For CdF2 (single layer), we are looking for the biaxial strain in its plane that gives a film height of 1.91 Å within 0.01 Å. Each run is a PW91 calculation in SIESTA 5.4.2. For now, the set of settings we can run is limited to 0, +1, +2 and +3 %.

First up is the run at 0 %, which gives 2.00 Å. A value that is too high from the very end of the range narrows things down to one side. Our next run therefore used +1 %, and it returned 1.95 Å. A linear estimate from the last two runs points to about +1.8 %. The nearest available setting is +2 %, and it gives 1.91 Å. We are now within the tolerance of the target, so no further runs are needed. In total the search took three runs.